# Looking among crystals that contain niobium for one with a given Young's modulus

Among 16 crystals that contain niobium, which one reaches a Young's modulus of 120.09 GPa, within 6.00 GPa? Candidates are calculated one by one with SevenNet-0 in SevenNet. For each candidate, the volume per atom is available from earlier calculations:

```
candidate	structure	volume per atom (Å³)
NbWC	P4/nmm	13.06
SrLi2TaNbO7	P4/mmm	12.31
Nb4CN3	Cmmm	11.18
LaYNb2O8	C2	13.57
Na2TaNbO6	R3	12.39
Nb5VNi2	P-4m2	15.98
Hf2Nb2CrN5	R3m	10.93
TaNb5C3N3	P-62m	11.20
Nb2W2C3	I4/mmm	12.30
Nb4CN3	P-3m1	11.37
HfNbCo2Si2	Pmc2_1	13.98
Hf2Ti2NbC5	Imm2	11.44
TiNbWN3	P3m1	10.39
HfTiNb2Si8	Cm	15.33
NbV5Ga2	P-4m2	14.42
TaNbCo4	P-6m2	12.76
```

The choice is guided by a trend seen in earlier results for crystals that contain niobium: a larger volume per atom mostly goes with a lower Young's modulus. The first candidate is Nb2W2C3, and its Young's modulus comes out as 213.37 GPa. To bring the value down, NbV5Ga2 is next, as its volume per atom is larger (14.42 Å³). The result is 150.92 GPa. From a linear estimate, the target should be near a volume per atom of 15.47 Å³. Among the remaining crystals, HfTiNb2Si8 (15.33 Å³) is closest and gives 121.92 GPa. With that, the search is over, since this crystal meets the target within tolerance.